For HfTiPb2O6 (R3m), which biaxial strain in the (11-20) plane brings the density to 8.855 g/cm³, within 0.008 g/cm³? We calculate it with PET-OMat-S, using UPET. Only 0, +0.5, +1 and +1.5 % are possible settings for a run here.

Starting from 0 %, we obtain 8.965 g/cm³.

The current value is too high, and stretching a crystal usually lowers its density. So the next run uses +0.5 %. The result is 8.910 g/cm³.

Fit a straight line to the last two results and the target lands at roughly +1.00 %. At +1 %, the nearest setting, we get 8.853 g/cm³.

This is close enough to 8.855 g/cm³, within the tolerance. The search ends after three runs.